Using PBE in PySCF, we calculate the band gap of 12 crystals of space group Cm one by one until we find a value within 0.1 eV of 1.5 eV. Before these calculations, all structures had been relaxed with PBEsol.

The candidates and their known mean atomic mass are listed below.

| candidate | mean atomic mass (u) |
|---|---|
| SnSeS | 77 |
| Al3AsP2 | 36 |
| Cd3HgTe4 | 131 |
| GaAl3N4 | 26 |
| CsK3SeS5 | 49 |
| CsK3Se6 | 72 |
| CdSnPbTe2Se | 129 |
| Al3InAs4 | 62 |
| NbAsP | 66 |
| CsK3Se2S4 | 54 |
| GeSnSb4Te8 | 121 |
| SnTeSe | 108 |

We rely on a trend seen earlier for crystals of space group Cm: where the mean atomic mass is higher, the band gap is mostly smaller. This helps decide which candidate comes next.

1. First up is NbAsP, with a calculated band gap of 0.0 eV.
2. That is below the target, so the next candidate should have a lower mean atomic mass: GaAl3N4, whose mean atomic mass is 26 u. It gives 3.6 eV.
3. A straight line through the last two results suggests a mean atomic mass near 49 u. CsK3SeS5, at 49 u, is the nearest remaining candidate and yields 1.2 eV.
4. The result falls short, so we pick Al3AsP2, with a lower mean atomic mass of 36 u. Its result is 1.5 eV.

Done after four runs: Al3AsP2 comes out at 1.5 eV, within tolerance.